# Selecting among crystals that contain carbon by their elastic constant C12

The question addressed here is which of 11 crystals that contain carbon reaches an elastic constant C12 of 76.46 GPa, allowing a deviation of 4.00 GPa. Candidates were calculated singly with MACE-MPA-0 in MACE.

For each candidate, the formation energy has already been calculated. These values are collected below.

| candidate | formation energy (eV/atom) |
|---|---|
| Ti4AlCdC2 (P-6m2) | -0.67 |
| HfTiWC (P-6m2) | -0.30 |
| VMoSiC (P3m1) | -0.21 |
| V3Ga2Fe3C2 (P-4m2) | -0.20 |
| HfV2CN2 (P3m1) | -1.02 |
| LaC6 (P6_3/mmc) | -0.13 |
| TaCrC2 (R-3m) | -0.25 |
| Si7GeC8 (R3m) | -0.18 |
| V3Ge2Sn2C3 (P3m1) | 0.51 |
| ZrHf4C4N (R3m) | -1.19 |
| HfSi4C5 (R3m) | -0.11 |

For crystals that contain carbon, earlier results indicate that the elastic constant C12 is mostly lower where the formation energy is higher. The choice of candidates follows this tendency.

For TaCrC2, the first candidate, the calculated elastic constant C12 is 162.89 GPa. As the result exceeds the target, the search moves to a higher formation energy. The next candidate, HfSi4C5 (-0.11 eV/atom), yields 118.66 GPa. The next candidate is V3Ge2Sn2C3, selected for its higher formation energy of 0.51 eV/atom, since the previous value was too high. Its result is 76.61 GPa. Since the value is within the tolerance, this crystal is identified as the one sought, and no further candidates need to be examined.